The task is to find the biaxial strain in the (001) plane giving BAs (zinc blende) a mean nearest-neighbour distance of 2.052 Å, to within 0.002 Å. Runs are done with GFN1-xTB in tblite. At present, runs can be done only at 0, +1, +2 and +3 %.

We start at 0 % and obtain 2.039 Å. The value so far is too low. Since stretching a crystal usually moves its atoms apart, the next run used +2 %, which gave 2.058 Å. By a straight line through the last two points, the target lies near +1.4 %. At +1 %, the closest available, the result is 2.049 Å. Neither +1 % nor +2 %, adjacent among the available settings, comes within tolerance of the target, although 2.052 Å lies between their results. The nearer one is +1 % (2.049 Å). Interpolating linearly, the target would be reached at about +1.3 %.